Which of 13 crystals that contain gallium has a Young's modulus of 197.9 GPa, within 6.0 GPa? The Young's modulus is calculated for one candidate at a time, with PET-OMat-S in UPET.

Values of the mean nearest-neighbour distance from earlier calculations are available for all candidates and are listed below.

| candidate | mean nearest-neighbour distance (Å) |
|---|---|
| Y2Sc4GaN7 (R3m) | 2.29 |
| Y2Al3GaN6 (P1) | 1.97 |
| GaFe3 (Fm-3m) | 2.49 |
| AlGa3SbAsP2 (Pm) | 2.43 |
| Al5GaAsPN4 (P3) | 1.99 |
| GaAgTe2 (I-42d) | 2.71 |
| GaIn2As3 (P3m1) | 2.59 |
| Ga8In2Sb5As5 (Cm) | 2.57 |
| Ga2InBSb4 (P3m1) | 2.57 |
| SrZn3Ga (I4mm) | 2.75 |
| ZnGaCuS3 (Cm) | 2.30 |
| Al2GaIn9N12 (P31m) | 2.08 |
| AlGa3SbAs3 (Pmm2) | 2.51 |

Since earlier results for crystals that contain gallium show that a larger mean nearest-neighbour distance mostly comes with a lower Young's modulus, the candidates are chosen with this in mind.

The first candidate is SrZn3Ga, and its Young's modulus comes out as 50.6 GPa. This is too low, so a crystal with a smaller mean nearest-neighbour distance is chosen next: Al2GaIn9N12, with a mean nearest-neighbour distance of 2.08 Å. It gives 159.0 GPa. The result falls short of the target. The next candidate therefore has a smaller mean nearest-neighbour distance: Y2Al3GaN6 (1.97 Å), which gives 194.1 GPa. The result falls within the tolerance, and the search among the crystals stops here after three runs.